### Searching crystals that contain silver for a wanted electron mean free path at 300 K

Which of these 9 crystals that contain silver has an electron mean free path at 300 K of 7.5 nm, within 0.6 nm? The electron mean free path at 300 K is calculated with r2SCAN in the unnamed plane-wave code, one candidate at a time. From earlier calculations, the candidates have the following values of Drude plasma energy:

| candidate | structure | Drude plasma energy (eV) |
|---|---|---|
| Al2NiAg | Heusler | 7.19 |
| Y3Zn2Ag | P4/mmm | 3.69 |
| LiAg | WC type | 7.75 |
| AlCu2Ag | P4mm | 8.22 |
| Cu2Ag | I4/mmm | 8.72 |
| Ti2Ag | I4/mmm | 3.96 |
| InAgAu2 | I-4m2 | 7.65 |
| TiCu4Ag | F-43m | 3.70 |
| In3Ni2Ag | Cmmm | 5.56 |

For crystals that contain silver, earlier results point to a rule: a higher Drude plasma energy usually means a longer electron mean free path at 300 K. That guides the choice of candidates. A first calculation for AlCu2Ag gives an electron mean free path at 300 K of 16.4 nm. Since that is too high, we pick In3Ni2Ag, whose Drude plasma energy is lower at 5.56 eV. Its result is 11.5 nm. That is too high, so next comes a crystal with a lower Drude plasma energy: Ti2Ag, at 3.96 eV. It gives 7.4 nm. This crystal is the one we were after, and the search ends.